Question: at which biaxial strain in the (001) plane does the band gap of Zr3HfO8 (P-4m2) reach 3.69 eV, within 0.06 eV? We answer this with PBE calculations in VASP 6.6.1. The list of possible settings is fixed: -1.5, 0, +1.5 and +3 %. Runs at other settings are not possible.

We start at 0 %. The result is 4.11 eV.
The value is above the target. To find the direction, a second run is made at +1.5 %. The result is 3.82 eV.
The last change helped but did not reach the target. We go further, to +3 %, and get 3.53 eV.
No setting reaches the target of 3.69 eV. The results for +1.5 % and +3 % lie on either side of it. Neither is within the tolerance. The closest is +1.5 %, with 3.82 eV. A straight line between the two results reaches the target at about +2.2 %.